The aim is to find, among 10 crystals that contain bismuth, one whose band gap is 0.819 eV within 0.090 eV. Candidates are done one at a time, with HSEsol in VASP. Before these calculations, all crystal structures had been relaxed with PBEsol. Known beforehand is the mean atomic mass of every candidate:

| candidate | structure | mean atomic mass (u) |
|---|---|---|
| Na6BiAs | P-6m2 | 53 |
| Sc2TiBiO6 | R3 | 44 |
| BiAs | zinc blende | 142 |
| TiZnBi2O6 | R3 | 63 |
| Sn3Bi2 | Pn-3m | 155 |
| YIn2BiO6 | P-3m1 | 62 |
| Bi3Sb | Pm | 187 |
| NbBiO4 | Cmmm | 61 |
| Cu4Bi3SbS8 | Pm | 79 |
| RuBiO3 | R3c | 72 |

Earlier results on crystals that contain bismuth give a trend. Where the mean atomic mass is higher, the band gap is mostly smaller. The choice of candidate follows it.

The first calculation, for Na6BiAs, gives 0.266 eV. Since this falls short of the target, the search moves to a lower mean atomic mass. Sc2TiBiO6 has 44 u and gives 0.868 eV. This is the crystal sought. The search took two runs.